The aim is a lattice parameter a of 4.72 Å for Al (fcc), within 0.04 Å, and the setting to vary is the share of Al replaced by In. Each run is a PET-MAD-S 1.6 calculation in UPET. My calculations are limited to the following settings: 0, 25, 75 and 100 %.

Starting at 0 %, I find 3.99 Å. Since the first run sat at the edge of the range and fell short, I can only move in one direction. I take 25 % and obtain 4.18 Å.

From a straight line through the two latest points I estimate about 96 %. So I run at 100 %, the nearest setting available, and find 4.70 Å. This is close enough to the target of 4.72 Å, and the search ends after three runs.